Required strain along [010] under uniaxial stress for a given density of CrPdO2 (C2/m)

This memo records a search for the strain along [010] under uniaxial stress at which CrPdO2 (C2/m) reaches a density of 6.84 g/cm³, give or take 0.01 g/cm³. All runs use PBE in VASP 6.6.1. The settings open to me are -3, -1.5, 0, +1.5 and +3 %. Nothing in between can be run.

Starting point: 0 %, with a result of 6.95 g/cm³.

The value so far is too high. Since stretching a crystal usually lowers its density, I moved to +1.5 %, which gave 6.90 g/cm³.

A straight line through the last two runs reaches the target at about +3.3 %. The nearest available setting is +3 %, which gives 6.84 g/cm³.

This value is acceptable, and I stopped the search.